# Screening crystals of space group Amm2 by net spin moment per atom

Question: which of 12 crystals of space group Amm2 has a net spin moment per atom of 1.389 μB, within 0.080 μB? We calculate the net spin moment per atom with PBEsol in VASP, one candidate at a time. The crystal structures were relaxed beforehand with PBE, a different method from the one used here.

Earlier calculations give the density of states near the Fermi level for each candidate, as follows.

```
candidate    DOS within 0.2 eV of the Fermi level (states/eV per atom)
MnFeCoPd                                                          0.91
Fe4CoNi                                                           0.96
Co9Ag                                                             0.83
Zr2VRu3Si3                                                        0.66
Co2Cu3AgSn2                                                       0.72
Co3PtSi2Ge2                                                       0.65
FeCoB2                                                            0.65
Co9Cu                                                             0.81
FeNiB2                                                            0.42
MnFeCoPt                                                          0.81
Fe3CoNiPd                                                         0.89
MnFeCoNi                                                          0.95
```

The choice is guided by earlier results for crystals of space group Amm2, in which a higher density of states near the Fermi level mostly meant a larger net spin moment per atom.

The first crystal calculated is Fe4CoNi. Result: 2.170 μB.

The result is above the target, so we move to a lower density of states near the Fermi level. Co9Ag has 0.83 states/eV per atom and gives 1.472 μB.

Above target. Next is Co9Cu, with a lower density of states near the Fermi level of 0.81 states/eV per atom. Result: 1.445 μB.

That matches the target of 1.389 μB, so this crystal is the one, found after three runs.